Our task is to locate the strain along [100] under uniaxial stress that brings the mean nearest-neighbour distance of CuInS2 (P-4m2) to 2.3390 Å, within 0.0005 Å, by means of PET-OMAD-S calculations in UPET. The search is restricted to the settings at which runs can be performed, namely -2, -1, 0, +1 and +2 %.

The first run, at 0 %, gives 2.3346 Å.

Because stretching a crystal usually moves its atoms apart, a result that is too low tells us on which side of the current setting to look. The next run uses +1 % and yields 2.3368 Å.

Drawing a straight line through the two most recent points, we expect the target at roughly +2.0 %. The closest setting we can use is +2 %. It gives 2.3390 Å.

The result is within the tolerance, so the target of 2.3390 Å is met and no further runs are needed.